Which of 15 crystals of space group Cm that contain oxygen has a Debye temperature of 559.3 K, within 10.0 K? The candidates are calculated one by one with MACE-MPA-0+D3(BJ) in MACE.

The volume per atom of each candidate is known from earlier calculations and is listed below.

| candidate | volume per atom (Å³) |
|---|---|
| ScGa2InO6 | 11.88 |
| LaLu5ScAlO12 | 13.03 |
| HfIn2SiO7 | 13.78 |
| Li4Nb4SO7 | 10.55 |
| ZrTi5N4O6 | 12.00 |
| MgZn4CdO6 | 12.77 |
| CdSn5O6 | 18.01 |
| Mg2Zn3CdO6 | 12.69 |
| Zr3Hf3S2N6O | 13.29 |
| Ba2CuAgO3 | 22.20 |
| Lu4S5O | 20.01 |
| In2GeSnO7 | 14.00 |
| Li3TaNb2O9 | 12.68 |
| In2SiGeO7 | 12.71 |
| Mg2ScGa3O8 | 11.07 |

Earlier results for crystals of space group Cm that contain oxygen show that those with a larger volume per atom mostly have a lower Debye temperature. This guides the choice of candidates.

The first candidate is In2GeSnO7, whose Debye temperature comes out as 371.5 K.

As the value falls short of the target, the next candidate is chosen with a smaller volume per atom. This is Li4Nb4SO7 (10.55 Å³), which yields 574.9 K.

A straight line through the last two results puts the target at a volume per atom of about 10.81 Å³. Of the remaining candidates, Mg2ScGa3O8 comes nearest (11.07 Å³), and it gives 537.0 K.

After three runs, no crystal satisfying the criterion has been found. The results obtained and the rule that directed the search indicate a volume per atom in the range from 10.55 Å³ to 11.07 Å³ for the wanted crystal. No candidate that has not yet been tried lies in this range. The nearest value recorded is 574.9 K, for Li4Nb4SO7.